**Determining the biaxial strain in the (0001) plane needed for a given maximum atomic spin moment of YbMnCrBi2 (P3m1)**

Our question concerns YbMnCrBi2 (P3m1): for which biaxial strain in the (0001) plane is its maximum atomic spin moment equal to 3.956 μB, within a tolerance of 0.004 μB? We answer it by calculation, using VASP with PBE. It should be kept in mind that runs are possible at 0, +1, +2 and +3 % and at no other settings.

A first calculation is made at 0 %. The result is 3.874 μB.

With the first run at an end of the range and its result too low, the remaining candidates lie on one side. +2 % is run next and gives 3.930 μB.

A straight line through the last two results reaches the target at about +2.9 %. The nearest available setting is +3 %, which gives 3.957 μB.

The value agrees with the target of 3.956 μB within the tolerance, which concludes the search after three runs.